Adjustment of biaxial strain in the (0001) plane to reach a set band gap for LaY3O6 (R3)

The question was at which biaxial strain in the (0001) plane the band gap of LaY3O6 (R3) would be 4.26 eV, with a tolerance of 0.02 eV. It was answered by runs with PBEsol in VASP. At no setting other than -1.2, 0, +1.2 and +2.4 % was a run possible.

At 0 %, the starting point, the result was 4.16 eV. The result fell short of the target, but one run alone did not indicate the direction. A second run at -1.2 % gave 4.27 eV. This lay within the tolerance, and no further settings were tried.